Finding the biaxial strain in the (0001) plane that gives LiI (wurtzite) a desired mean nearest-neighbour distance

The question here is at which biaxial strain in the (0001) plane the mean nearest-neighbour distance of LiI (wurtzite) reaches 2.726 Å, within 0.001 Å. Calculations with PBEsol in Quantum ESPRESSO are used to answer it. Calculations are available only at the following settings: -2.25, -1.5, -0.75 and 0 %.

At -0.75 %, the first run gives 2.734 Å. With the result too high, we can rely on a simple physical fact: stretching a crystal usually moves its atoms apart. The setting that this suggests next is -2.25 %, and it gives 2.719 Å. A straight line through the last two runs reaches the target at about -1.55 %. The nearest available setting is -1.5 %, which gives 2.726 Å. This is within the tolerance, so the search ends here after three runs.

The table below lists every run described above, in the order in which it was carried out.

```
strain (%)  mean nearest-neighbour distance (Å)
-0.75                                     2.734
-2.25                                     2.719
-1.5                                      2.726
```